For GaB2AsN2 (P3m1), at which pressure does the change in volume per atom come to -4.552 % within 0.200 %? This is settled by LDA calculations in SIESTA 5.4.2. We can run at 2.5, 5, 7.5 and 10 GPa and at no other settings.

The first run, at 2.5 GPa, gives -1.244 %. Value too high on the first run, at the limit of the range. With only one side left to try, 5 GPa is the obvious next step. It returns -2.421 %.

On a straight line through the last two results, the target would lie at about 9.5 GPa. The nearest setting to hand is 10 GPa. It gives -4.581 %. Inside the tolerance, so no further runs are needed. Three runs in all.